Determination of the biaxial strain in the (0001) plane that gave KBiTe2 (R-3m) the wanted maximum zone-centre phonon frequency without LO shift

The task was to find the biaxial strain in the (0001) plane at which the maximum zone-centre phonon frequency without LO shift of KBiTe2 (R-3m) reached 123.9 cm⁻¹, within 0.4 cm⁻¹. This was determined with r2SCAN calculations in the unnamed code. The calculations could be set up at -0.8, 0, +0.8 and +1.6 % and at no other settings.

At 0 %, the initial run yielded 129.6 cm⁻¹.

The result exceeded the target, and a single run did not show which way to go. A second run at −0.8 % gave 132.3 cm⁻¹.

A linear estimate from the last two results put the target at about +1.69 %. The run was made at +1.6 %, the closest setting, and gave 124.1 cm⁻¹.

The tolerance was met, and the search ended here.